## Selection of a crystal with a prescribed effective electron mass from crystals of four elements

The aim is to identify, among 12 crystals of four elements, a crystal whose effective electron mass is 0.46 mₑ to within 0.03 mₑ. Candidates are calculated one after another with WC using SIESTA 5.4.2. The geometries used here were obtained from an earlier relaxation with PBE. For reference, the band gaps of the candidates, taken from earlier calculations, are as follows.

```json
[
  {"candidate": "ScGaCu2O4", "structure": "P312", "band gap (eV)": 1.47},
  {"candidate": "Al2BAsN4", "structure": "Pm", "band gap (eV)": 1.31},
  {"candidate": "Mg2SiSnN4", "structure": "I-4", "band gap (eV)": 2.10},
  {"candidate": "ScGaIn2N4", "structure": "P3m1", "band gap (eV)": 0.83},
  {"candidate": "Ba2NbGaO6", "structure": "Pmm2", "band gap (eV)": 0.95},
  {"candidate": "LaYSc2O6", "structure": "Pm", "band gap (eV)": 3.19},
  {"candidate": "BaCaHf2O6", "structure": "P4/mmm", "band gap (eV)": 3.46},
  {"candidate": "Na6CuAuO4", "structure": "Cmmm", "band gap (eV)": 1.49},
  {"candidate": "Mg2ZnCdO4", "structure": "P4mm", "band gap (eV)": 0.45},
  {"candidate": "RbK3Pd6Te8", "structure": "C2", "band gap (eV)": 0.36},
  {"candidate": "BaCaSn2O6", "structure": "P4/mmm", "band gap (eV)": 0.54},
  {"candidate": "BaTi2SnO6", "structure": "P4mm", "band gap (eV)": 1.21}
]
```

The choice of candidate is guided by earlier results for crystals of four elements: where the band gap is larger, the effective electron mass is mostly larger as well.

ScGaCu2O4 is taken first. Its effective electron mass comes out as 0.56 mₑ. To bring the result down, a crystal with a smaller band gap is chosen, namely BaTi2SnO6 at 1.21 eV, and it yields 0.85 mₑ. The result for BaTi2SnO6 does not follow the rule of thumb and lies further from the target. The band gap alone is thus an incomplete guide. As the result exceeds the target, the next candidate should have a smaller band gap. RbK3Pd6Te8, with 0.36 eV, yields 0.46 mₑ. The search therefore ends with this crystal, having required three runs in total.